At which biaxial strain in the (11-20) plane does the density of AgPd (P3m1) reach 11.33 g/cm³, within 0.02 g/cm³? Calculations with EAM in LAMMPS 22 Jul 2025 answer this. No setting other than -2.4, -1.2, 0, +1.2 and +2.4 % can be run.

First result: 11.22 g/cm³, at 0 %. Because stretching a crystal usually lowers its density, a result that is too low points to -2.4 %. That run gives 11.41 g/cm³. A linear estimate from the last two runs puts the target at about -1.4 %, so we run the closest setting, -1.2 %, and get 11.34 g/cm³. That matches 11.33 g/cm³ within tolerance, so the search stops here, after three runs.

The table lists every run above in order.

| strain (%) | density (g/cm³) |
|---|---|
| 0 | 11.22 |
| -2.4 | 11.41 |
| -1.2 | 11.34 |